# Matching a target transverse speed of sound within crystals of space group I4/m

Which of 8 crystals of space group I4/m has a transverse speed of sound of 5.0 km/s, within 0.1 km/s? Transverse speed of sound is calculated one candidate at a time with PBE in VASP. The candidates, with mean atomic mass as already known:

| candidate | mean atomic mass (u) |
|---|---|
| Mg4ZnSe5 | 56 |
| YAl4N5 | 27 |
| Mg4ZnO5 | 24 |
| YIn4N5 | 62 |
| YSc4N5 | 34 |
| Mg4ZnS5 | 32 |
| Tl2Te5 | 150 |
| Sc4InN5 | 36 |

The choice is guided by earlier results for crystals of space group I4/m: where the mean atomic mass is higher, the transverse speed of sound is mostly lower.

1. The first candidate, Mg4ZnS5, gives 4.0 km/s.
2. The value lies below the target, and a candidate with a lower mean atomic mass is taken: Mg4ZnO5 (24 u), which gives 5.0 km/s.

This crystal lies within tolerance of the target, and the search is complete.